## Search among crystals of space group P2_1 for a target density

The task is to find which of 10 crystals of space group P2_1 has a density of 4.23 g/cm³, to within 0.10 g/cm³. The density is calculated for one candidate at a time with PBE in VASP. For guidance, the mean atomic mass of each candidate, already known, is tabulated below.

| candidate | mean atomic mass (u) |
|---|---|
| Na3SF | 24.0 |
| MgMnSi2N4 | 23.9 |
| BeCdO2 | 38.4 |
| Na | 23.0 |
| Si2C | 22.7 |
| Ga2SiS | 49.9 |
| BiTe | 168.3 |
| Ga2BAs3 | 62.5 |
| NaLaMnMoO6 | 40.9 |
| AlGa2P3 | 43.2 |

For crystals of space group P2_1, previous results indicate that the density is mostly higher where the mean atomic mass is higher. The choice of the next candidate follows this trend. We began with BiTe, which gives 8.25 g/cm³. Since the value is too high, the search moves to a lower mean atomic mass and takes Ga2BAs3 (62.5 u), which yields 5.22 g/cm³. From the last two results, a linear estimate puts the target at a mean atomic mass of roughly 27.9 u. Among those left, Na3SF is nearest with 24.0 u. It yielded 2.22 g/cm³. The straight line through the two latest results meets the target at a mean atomic mass of about 49.8 u. Among the remaining crystals Ga2SiS, with 49.9 u, is closest, and its result is 3.70 g/cm³. Outcome: no match found. The guiding rule, taken together with the results so far, places the mean atomic mass of the required crystal between 49.9 u and 62.5 u. No untried candidate lies in that interval. Closest result recorded: Ga2SiS, with 3.70 g/cm³.